For NaIO4 (I4_1/a), the task is to find the strain along [110] under uniaxial stress at which the uniaxial stress equals -1.654 GPa to within 0.100 GPa. The runs below are LDA calculations done in the unnamed plane-wave code. You may choose only among -2.4, -1.2, +1.2 and +2.4 %, since no other settings can be run.

As a starting point, we take +2.4 %. The result is 1.181 GPa. We know that more stretching needs more tensile stress. With the current value too high, this points to +1.2 % as the next setting, which gives 0.640 GPa. The value moved toward the target, though not far enough. So we continue to -1.2 %, which gives -0.766 GPa. From the last two runs, a linear estimate gives about -2.7 %. The run at -2.4 %, the nearest setting available, yields -1.640 GPa. Since this is close enough to -1.654 GPa, the search is complete.